This section finds the pressure giving Si7Ge2C5 (R3m) a lattice parameter a of 2.9994 Å, within 0.0010 Å, using LDA calculations in the unnamed plane-wave code. Calculations are available only at 0, 1, 2 and 4 GPa.

The search starts at 0 GPa, which gives 3.0060 Å.

1 GPa is chosen next. The value so far is too high, and pressure usually shortens the lattice parameters. The run with 1 GPa gives 2.9995 Å. That lies within the tolerance, so no further runs are made.